The question in this section is which of 10 crystals that contain strontium has a minimum direct gap of 3.04 eV, to within 0.09 eV. The minimum direct gap was calculated one candidate at a time with rVV10 in the unnamed plane-wave code.

The following table shows the formation energy of each candidate, which was obtained in earlier calculations.

| candidate | formation energy (eV/atom) |
|---|---|
| Sr2NbBiO6 (Pmm2) | -2.56 |
| Sr2TaBiO6 (Pmm2) | -2.61 |
| SrCaZrSnO6 (F-43m) | -2.87 |
| BaSrZrSnO6 (F-43m) | -2.96 |
| SrAlSiH (P3m1) | -0.47 |
| Sr2HfSnO6 (P4/mmm) | -2.95 |
| SrZrSnPbO6 (F-43m) | -2.52 |
| Sr2GeSnF8 (P4mm) | -3.19 |
| SrSnO2 (P4mm) | -2.11 |
| Sr2ZrHfO6 (Amm2) | -3.50 |

Previous results indicate that, for crystals that contain strontium, those with a higher formation energy tend to have a smaller minimum direct gap. I used this to select the candidates.

The calculation for Sr2ZrHfO6, the first candidate, gives 3.86 eV. As this is too high, a crystal with a higher formation energy was needed, and SrCaZrSnO6, at -2.87 eV/atom, gives 3.62 eV. Since the result is too high, I moved to SrZrSnPbO6, whose formation energy is higher at -2.52 eV/atom, and this gives 3.07 eV. This is close enough to 3.04 eV to meet the tolerance, so this crystal is the one that was wanted.